The aim of this search is the pressure that brings the lattice parameter c of ZnS (wurtzite) to 6.01 Å within 0.01 Å. All runs use PBE+rVV10L+U in VASP 6.6.1. My runs are restricted to 0, 4, 8 and 16 GPa.

My first calculation was at 0 GPa. The result is 6.19 Å. The value so far was too high. Since pressure usually shortens the lattice parameters, I moved to 8 GPa, on the side this points to, and obtained 6.02 Å. This result lies within the tolerance, and I ended the search at this point.